# The strain along [1-100] under uniaxial stress at which Ti5NbN6 (P-3m1) attains a given volume per atom

Calculations with PBEsol in VASP serve to find the strain along [1-100] under uniaxial stress at which the volume per atom of Ti5NbN6 (P-3m1) equals 9.54 Å³ within 0.01 Å³. No settings other than 0, +0.75, +1.5 and +2.25 % were accessible to the calculations.

A first calculation at +1.5 % gives 9.57 Å³.

The value so far is too high. Since stretching a crystal usually gives it more volume, the next setting is +0.75 %, which gives 9.54 Å³.

With this value inside the tolerance, no further runs are needed.